Locating a target band gap among crystals that contain aluminium

To identify which of 15 crystals that contain aluminium reaches a band gap of 4.01 eV, within 0.20 eV, the candidates are calculated in turn with r2SCAN+rVV10 in VASP 6.6.1. The geometries were taken from an earlier relaxation with PBE. The mean atomic mass of each candidate is already known and is listed below.

| candidate | mean atomic mass (u) |
|---|---|
| TiNb2Al8 (C2/m) | 41 |
| AlAgTe2 (I-42d) | 98 |
| TaNbAl2O8 (Cm) | 38 |
| AlAg3 (Cu3Au type) | 88 |
| AlCu3 (Pmmn) | 54 |
| YAlO3 (Cc) | 33 |
| GaAl3N4 (Pm) | 26 |
| AlGaPN (P3m1) | 35 |
| AlGa3In2Sb6 (P3m1) | 100 |
| AlIn3P4 (P-43m) | 62 |
| ScAlO3 (Cm) | 24 |
| AlIn3AsP3 (R3m) | 67 |
| Al3InP4 (Amm2) | 40 |
| Ba3Hf3Al2O2 (P-4m2) | 103 |
| AlInSbP (R3m) | 74 |

Earlier results for crystals that contain aluminium indicate that a higher mean atomic mass mostly comes with a smaller band gap, and the candidates are chosen with this in mind.

The first candidate is AlAg3, for which a band gap of 0.00 eV is obtained. Too low a value is obtained, so the search moves to a lower mean atomic mass. For ScAlO3, with 24 u, the result is 4.81 eV. With a straight line through the last two results, the target is placed at a mean atomic mass of about 35 u. Of the candidates left, AlGaPN is nearest, at 35 u, and the result is 0.00 eV. A straight line through the last two results places the target at a mean atomic mass of about 26 u. Of the remaining candidates, GaAl3N4 comes nearest (26 u) and gives 3.91 eV. The crystal sought is thus found after four runs.